Finding the biaxial strain in the (001) plane that gives TiNbCo6 (P4/mmm) a chosen volume per atom

We want the biaxial strain in the (001) plane that brings the volume per atom of TiNbCo6 (P4/mmm) to 11.178 Å³, to within 0.020 Å³. Calculations with PBEsol in VASP 6.6.1 are used to find it. In this workflow the setting can take the values -1.5, -0.75, 0, +0.75 and +1.5 % and nothing in between.

Our first setting is 0 %. The result is 11.213 Å³. The next run uses -1.5 %. It was chosen because the value so far is too high and because stretching a crystal usually gives it more volume. The result is 11.058 Å³. The runs at -1.5 % and 0 % fall on either side of the target. At -0.75 %, which lies between them, the result is 11.136 Å³. No available setting meets the tolerance. The neighbouring settings -0.75 % and 0 % bracket the target of 11.178 Å³, yet both miss it. Of these, 0 % comes closest with 11.213 Å³. Interpolating linearly between their results puts the target at about -0.34 %.